Target: a formation energy of -2.0323 eV/atom, within 0.1000 eV/atom. Candidates: 11 crystals of space group P3m1. Each is calculated in turn with SevenNet-0 in SevenNet 0.13.0. Each candidate's mean nearest-neighbour distance is already known from earlier calculations, as listed below.

```
candidate,mean nearest-neighbour distance (Å)
MgZnO2,2.00
VMo7N8,2.11
Mg4HfGeO8,1.92
TiSiSn2O8,1.75
Mg2HgTe2Se,2.76
AlIn2Bi3,2.90
MgBeO2,1.74
CuAg2Sn,2.78
HfSi2C3,1.94
Co7Ag2Sn2Bi,2.56
GaInAsP,2.46
```

Earlier results for crystals of space group P3m1 show that those with a larger mean nearest-neighbour distance mostly have a higher formation energy. This guides the choice of candidate.

First: MgBeO2. Result: -2.5374 eV/atom. The result falls short of the target, so a crystal with a larger mean nearest-neighbour distance follows. HfSi2C3, with 1.94 Å, gives -0.2017 eV/atom. Linear estimate: a mean nearest-neighbour distance of about 1.78 Å. Nearest remaining candidate: TiSiSn2O8, at 1.75 Å. Result: -2.1079 eV/atom. That matches -2.0323 eV/atom within the tolerance. The search stops after three runs.